# Searching over share of Se replaced by S for a target density in Cd3HgSe4 (Pm)

I looked for the share of Se replaced by S at which Cd3HgSe4 (Pm) has a density of 5.24 g/cm³, allowing 0.03 g/cm³ either way, and used PBE in VASP 6.6.1 for every run. The available settings are 0, 25, 50, 75 and 100 %. No runs are possible between or beyond these values.

The search began at 50 %, with a result of 5.60 g/cm³.

The result lies above the target, but one run says nothing about the direction, so I added a run at 0 %. That gave 5.89 g/cm³.

This took the value further from the target. I went the other way, to 100 %, and got 5.25 g/cm³.

Since this lies within the tolerance, no further runs were needed. The search took three runs in total.